## Search among crystals of the Cu3Au type for a given density

Target: a density of 18.6 g/cm³, within 0.6 g/cm³, among 14 crystals of the Cu3Au type. Calculations run one candidate at a time, with PBE in ABINIT 10.8.3.

For guidance, the known mean atomic mass of all candidates:

| candidate | mean atomic mass (u) |
|---|---|
| Cu3Pt | 96 |
| InAu3 | 176 |
| InPt3 | 175 |
| LiAl3 | 22 |
| HfAl3 | 65 |
| Au3Pt | 196 |
| ZrAl3 | 43 |
| ScGa3 | 64 |
| Ta3Ni | 150 |
| NiW3 | 153 |
| ScAl3 | 31 |
| Pt3Sn | 176 |
| NiMo3 | 87 |
| PdIr3 | 171 |

In crystals of the Cu3Au type, mean atomic mass is a useful guide, since earlier results mostly pair a higher mean atomic mass with a higher density.

1. A first calculation for InPt3 gives 17.5 g/cm³.
2. Since the value is too low, InAu3 is tried next for its higher mean atomic mass of 176 u. It gives 15.5 g/cm³.
3. Against the rule of thumb, InAu3 moved the result away from the target. So the mean atomic mass is not the only factor. Searching on. To raise the result, the next crystal has a higher mean atomic mass: Au3Pt, at 196 u. Its calculation gives 18.9 g/cm³.

The search ends here, with this crystal as the answer.